## A crystal with a set elastic constant C12 among crystals that contain antimony

The task is to find a crystal with an elastic constant C12 of 36 GPa, within 2 GPa, among 14 crystals that contain antimony. Calculations run one by one with PBE in GPAW 26.7.0.

The volume per atom of each candidate is known from earlier calculations. The table below lists them.

| candidate | volume per atom (Å³) |
|---|---|
| AlBSbAs (P3m1) | 21.1 |
| AlGa2Sb3 (I-4m2) | 30.0 |
| K2NbSbO6 (Fm-3m) | 12.9 |
| Al2InSbAs2 (I-4m2) | 27.6 |
| K2Ca2SbAs (P4mm) | 36.7 |
| GaB2SbAs2 (P3m1) | 18.7 |
| AlGa2SbAs2 (I-4m2) | 25.7 |
| Na3Li3Sb2 (P3m1) | 24.9 |
| BaCd2Sb2 (P-3m1) | 33.2 |
| LiPd2Sb (Heusler) | 16.2 |
| GaBSbAs (P3m1) | 20.2 |
| Ga3SbS4 (I4/mmm) | 20.3 |
| Al2SbP (P-4m2) | 25.1 |
| InSb (wurtzite) | 36.1 |

The search relies on earlier results for crystals that contain antimony. In these, the elastic constant C12 is mostly lower where the volume per atom is larger. AlGa2Sb3 is calculated first. It gives 17 GPa. That is too low. Next comes a crystal with a smaller volume per atom: Na3Li3Sb2, at 24.9 Å³. It gives 23 GPa. Drawing a straight line through the last two results gives a volume per atom of about 13.8 Å³. K2NbSbO6, at 12.9 Å³, is the nearest candidate left. Its result is 66 GPa. The two latest results on a straight line point to a volume per atom near 21.3 Å³. Of the remaining crystals, AlBSbAs is closest, with 21.1 Å³. It gives 39 GPa. End of search. The volume per atom of the wanted crystal should be between 21.1 Å³ and 24.9 Å³. That estimate rests on the results and on the search rule. No untried candidate falls in this range. The closest result came from AlBSbAs: 39 GPa. Total: four runs.